The aim is to find the biaxial strain in the (100) plane at which the volume per atom of Sr2TiRuO6 (I4/m) reaches 12.39 Å³, within 0.01 Å³. This is determined from PBE calculations in GPAW. Results can be obtained for -0.5, 0, +0.5 and +1 %, and for no setting in between or beyond.

Starting at 0 %, the result is 12.24 Å³.
The next run uses +1 % and gives 12.39 Å³. It was chosen because the value so far is too low and stretching a crystal usually gives it more volume.
This is within the tolerance, and the search ends here.